Task for NaBiO2 (C2/c): tune the strain along [001] under uniaxial stress until the uniaxial stress hits -1.684 GPa, within 0.200 GPa. All runs use MACE-MPA-0 in MACE 0.3.16. We can run the calculations only at -1.5, -0.75, +0.75 and +1.5 %.

We start at -0.75 % and get -0.825 GPa. So far the value is too high, and more stretching needs more tensile stress. This points to -1.5 % as the next setting. It gives -1.684 GPa. The result falls within the tolerance, and the search ends.